We search 13 crystals of space group Pna2_1 for one with a minimum direct gap of 0.911 eV, give or take 0.200 eV, running PBEsol in GPAW 26.7.0 for one candidate at a time.

For each candidate, the mean nearest-neighbour distance is already known from earlier calculations. The table collects these values.

```
candidate	mean nearest-neighbour distance (Å)
ZnP2	2.231
ZnSnN2	2.041
MgSiAs2	2.413
CdP2	2.292
MgSiN2	1.831
InAlN2	1.958
LiGaS2	2.321
SiO2	1.630
CsAlSiO4	1.853
MgSiSb2	2.621
AlAgO2	1.904
BeSiN2	1.752
MgSiP2	2.313
```

The choice follows a trend from earlier results: in crystals of space group Pna2_1, the mean nearest-neighbour distance and minimum direct gap mostly move in opposite directions, so a larger mean nearest-neighbour distance points to a smaller minimum direct gap.

MgSiN2 goes first, with a minimum direct gap of 4.502 eV.

Too high. We pick MgSiAs2 with a larger mean nearest-neighbour distance of 2.413 Å and obtain 1.529 eV.

Linear estimate: a mean nearest-neighbour distance of about 2.534 Å. Nearest remaining candidate: MgSiSb2 (2.621 Å). Result: 0.973 eV.

That matches 0.911 eV, and the search ends with this crystal after three runs.